Target: a longitudinal speed of sound of 4.55 km/s, with a tolerance of 0.10 km/s. Candidates: 11 crystals that contain indium. Each is calculated in turn with MACE-MPA-0 in MACE.

From earlier calculations, the volume per atom of each candidate is already known:

| candidate | volume per atom (Å³) |
|---|---|
| Ga2InB2P5 (I-4m2) | 17.6 |
| AlGaIn2S6 (P-6m2) | 21.2 |
| Al2In2AsP3 (Pm) | 24.1 |
| InSb (rock salt) | 28.6 |
| GaInTeS (Pm) | 31.0 |
| In3AsPN (Cm) | 23.3 |
| InAgBi2 (P-6m2) | 29.5 |
| In4As3N (P-43m) | 25.4 |
| Al3In2As4P (Imm2) | 24.9 |
| TaInSi2O8 (I-4m2) | 11.0 |
| In3SbN2 (Imm2) | 20.6 |

We choose candidates with one rule in mind: in earlier results for crystals that contain indium, those with a larger volume per atom mostly had a lower longitudinal speed of sound.

The calculation for Al2In2AsP3, our first candidate, gives a longitudinal speed of sound of 5.61 km/s. The last value is too high. A larger volume per atom points to InSb, at 28.6 Å³, which gives 3.19 km/s. The linear estimate from the last two results points to a volume per atom near 26.1 Å³. The nearest remaining crystal is In4As3N (25.4 Å³), which gives 3.84 km/s. The result is below the target, which points to a crystal with a smaller volume per atom. For Al3In2As4P, with a volume per atom of 24.9 Å³, the value obtained is 5.05 km/s. The search ends here without a match. Going by the results so far and the rule that guided the search, the crystal we want should have a volume per atom between 24.9 Å³ and 25.4 Å³, but none of the untried candidates falls in that range. The closest result came from Al3In2As4P, at 5.05 km/s.